Here the task is to find which biaxial strain in the (100) plane gives CaCdF4 (P4/mmm) an in-plane stress of 0.877 GPa, within 0.200 GPa, and PBE calculations in VASP 6.6.1 do the work. Keep in mind, though, that runs are possible at -1.6, -0.8, +0.8 and +1.6 % and nowhere in between.

Beginning at +1.6 %, the result is 1.908 GPa. What we have so far is too high. Physics helps here: more stretching needs more tensile stress. Following that, the next setting is -0.8 %, and it gives -1.047 GPa. Drawing a straight line through the last two points puts the target near +0.76 %, so we go to +0.8 %, the closest available setting, and get 0.986 GPa. So we have hit the target of 0.877 GPa within the tolerance, and it took three runs in total.

Here are all of those runs again, listed in the order we did them.

| strain (%) | in-plane stress (GPa) |
|---|---|
| 1.6 | 1.908 |
| -0.8 | -1.047 |
| 0.8 | 0.986 |